## Finding the strain along [11-20] under uniaxial stress at which BeO (wurtzite) attains a chosen maximum zone-centre phonon frequency without LO shift

I sought the strain along [11-20] under uniaxial stress at which the maximum zone-centre phonon frequency without LO shift of BeO (wurtzite) reaches 858.76 cm⁻¹ within 0.70 cm⁻¹, using PBEsol calculations in VASP 6.6.1. Calculations can be carried out only at the following settings: 0, +1, +2 and +3 %.

The first run, at 0 %, gave 871.46 cm⁻¹. Starting from an extreme setting gave a value that was too high. With every remaining setting on one side, +1 % was tried next, and the result was 866.87 cm⁻¹. The last two runs, joined by a straight line, point to about +2.8 %. At +3 %, the closest available setting, I obtained 858.45 cm⁻¹. This lies within the tolerance around the target of 858.76 cm⁻¹, so I ended the search after three runs.